## Adjusting the biaxial strain in the (001) plane to reach a target mean nearest-neighbour distance in CoAgMo6 (Pm-3)

The task was to determine the biaxial strain in the (001) plane that brings the mean nearest-neighbour distance of CoAgMo6 (Pm-3) to 2.4729 Å within 0.0007 Å. I used PBEsol in the unnamed plane-wave code for this. Runs are possible only at the following settings: -0.8, 0, +0.8 and +1.6 %.

The calculation at 0 %, the first of the series, gave 2.4704 Å. It is known that stretching a crystal usually moves its atoms apart. As the value was too low, the next run used +1.6 %, and the result was 2.4750 Å. The last two runs, joined by a straight line, suggest about +0.87 %. At +0.8 %, the nearest setting available, the result was 2.4728 Å. With this result the target is met within the tolerance, after three runs.